Target: a minimum direct gap of 0.44 eV, within 0.10 eV. Candidates: 11 crystals that contain gallium. Each is calculated in turn with HSE06 in VASP. The calculations used structures relaxed earlier with r2SCAN. The table lists the known mean atomic mass of each candidate.

```
candidate   structure  mean atomic mass (u)
AlGa2N3          Imm2                  34.7
Ga2InAsP2        P3m1                  65.2
Al2GaN3        P4/nmm                  27.6
Al2Ga2SbP3       Amm2                  51.0
V2GaBiO8          P-1                  42.4
Ga2BP3           P3m1                  40.5
Al3GaOs2           C2                  88.5
AlGaInSb3      P6_3mc                  96.1
GaSe             Pnnm                  74.3
Ga4BiP3         P-43m                  72.6
GaIn4Sb4P          Cm                 104.7
```

For crystals that contain gallium, earlier results link the mean atomic mass to the minimum direct gap. A higher mean atomic mass mostly means a smaller minimum direct gap. Candidates are chosen accordingly.

1. The search starts with Al2GaN3. The calculated minimum direct gap is 3.87 eV.
2. The value lies above the target. So the next candidate should have a higher mean atomic mass. AlGaInSb3 is chosen, at 96.1 u. Its result is 0.52 eV.

The condition is fulfilled by this crystal. No further candidates are examined.